The task is to find the biaxial strain in the (001) plane that gives Ba2TlCuO5 (P4/mmm) a density of 6.988 g/cm³, to within 0.010 g/cm³. The runs use PBE in VASP. Calculations are available only at the following settings: 0, +1, +2 and +3 %.

We start at +2 % and obtain 7.022 g/cm³.

So far the result is too high. It is known that stretching a crystal usually lowers its density. The search therefore continues with +3 % and obtains 6.959 g/cm³.

No setting meets the tolerance. The target of 6.988 g/cm³ lies between the results for the neighbouring settings +2 % and +3 %, but neither is close enough. The nearer one is +3 %, with 6.959 g/cm³. A straight line between the two results reaches the target at about +2.5 %.